How the pressure is chosen to give AlGaBN3 (P3m1) a wanted maximum zone-centre phonon frequency without LO shift

The task is to find the pressure at which AlGaBN3 (P3m1) has a maximum zone-centre phonon frequency without LO shift of 1132 cm⁻¹, within 2 cm⁻¹. For this, calculations are made with PET-MAD-S 1.6 in UPET. For this question, the settings at which runs can be carried out are 0, 2.5, 5, 7.5 and 10 GPa, and no others.

At 0 GPa, the first run gives 1112 cm⁻¹. The search was started at an extreme setting, and the result came out too low. Only one direction is left open. With 5 GPa, the next run yields 1133 cm⁻¹. The difference from the target, 1132 cm⁻¹, is now within the tolerance, so the search can be ended. By interpolation between the runs, a value of exactly 1132 cm⁻¹ is expected at about 4.76 GPa.